For Co3Ir2Si10 (R-3m), the biaxial strain in the (010) plane is varied until the volume per atom comes to 13.763 Å³ within 0.020 Å³. Method: PET-OMat-S, program: UPET. No settings other than -2.4, -1.6, -0.8 and 0 % can be run.

The first run is made at 0 %. Result: 13.993 Å³.
Result so far: too high. It is known that stretching a crystal usually gives it more volume. Accordingly, -0.8 % was run next and gave 13.880 Å³.
By a straight line through the two latest results, the target lies at about -1.63 %. The run at -1.6 %, nearest to it, gives 13.768 Å³.
This meets the target: -1.6 %, with 13.768 Å³, after three runs.